# A search among crystals that contain nitrogen for a given mean nearest-neighbour distance

Among 10 crystals that contain nitrogen, one with a mean nearest-neighbour distance of 1.709 Å, within 0.030 Å, is sought. Calculations with GFN1-xTB in tblite are run one candidate at a time.

The table below gives the mean atomic mass of each candidate, which is already known.

\begin{tabular}{lr}
\hline
candidate & mean atomic mass (u) \\
\hline
AlB3PN3 (Imm2) & 16.55 \\
Ti6VC2N5 (R3m) & 30.87 \\
B4As3N (P-43m) & 35.25 \\
Al6As3P2N (P3m1) & 38.55 \\
AlGa3As3N (P3m1) & 59.37 \\
B7AsN6 (I-4m2) & 16.76 \\
Si3N4 (P31c) & 20.04 \\
B6PN5 (R32) & 13.82 \\
B4As2PN (R3m) & 29.76 \\
Ti4CN3 (Pmmm) & 30.69 \\
\hline
\end{tabular}

Earlier results for crystals that contain nitrogen show a trend. Those with a higher mean atomic mass mostly have a larger mean nearest-neighbour distance. We use this to guide the choice.

First, Ti6VC2N5 is calculated. The result is 2.048 Å. The value exceeds the target. AlB3PN3, whose mean atomic mass is lower at 16.55 u, is calculated next. It gives 1.559 Å. Joining the last two results by a straight line points to a mean atomic mass near 20.94 u. Si3N4 is nearest among those left, with 20.04 u, and gives 1.771 Å. By a linear estimate, the target needs a mean atomic mass of about 19.02 u. Among the remaining crystals, B7AsN6 is closest at 16.76 u. Its result is 1.627 Å. This search closes without a result. The target is 1.709 Å. The results so far place the wanted mean atomic mass between 16.76 u and 20.04 u. No untried candidate has a value there. The best result was 1.771 Å, for Si3N4.